The task is to find which of 13 crystals of space group P4/mmm reaches a formation energy of −1.8925 eV/atom ±0.0900 eV/atom. Candidates are run one by one with PBE in VASP. Each candidate's mean nearest-neighbour distance, from earlier calculations:

| candidate | mean nearest-neighbour distance (Å) |
|---|---|
| Ti2SnPb3O9 | 2.150 |
| SrFeO2 | 2.130 |
| Sn3PbSeS3 | 2.972 |
| MgCuO2 | 2.111 |
| Mn2FePd9 | 2.749 |
| Co2NiAg | 2.569 |
| HfAl2SnO6 | 1.993 |
| Al2FeBi3O9 | 2.056 |
| Fe2Pd9Pt | 2.719 |
| CsCd4As3 | 2.912 |
| BaZr2SnO6 | 2.269 |
| CsRbSn2Br6 | 3.184 |
| ScNbSn2O6 | 2.149 |

Earlier results for crystals of space group P4/mmm show that a larger mean nearest-neighbour distance mostly goes with a higher formation energy, which guides the choice here.

1. First up: Fe2Pd9Pt, giving −0.0803 eV/atom.
2. Above the target. A smaller mean nearest-neighbour distance is tried with HfAl2SnO6 (1.993 Å), which gives −2.4511 eV/atom.
3. Linear estimate: the target sits at a mean nearest-neighbour distance near 2.164 Å. Of the remaining candidates, Ti2SnPb3O9 (2.150 Å) is closest, giving −1.9782 eV/atom.

So this one matches −1.8925 eV/atom, and the search ends here.